At which pressure does the band gap of BaO (rock salt) come to 1.97 eV, within 0.01 eV? We answer this with revTPSS calculations in VASP 6.6.1. The available settings are limited to 0, 1, 2 and 4 GPa.

Starting at 2 GPa gives 1.91 eV. This is too low, and one run does not show which way to go, so a second run follows at 1 GPa. It gives 1.96 eV. That lies within tolerance of the target of 1.97 eV. The search ends after two runs.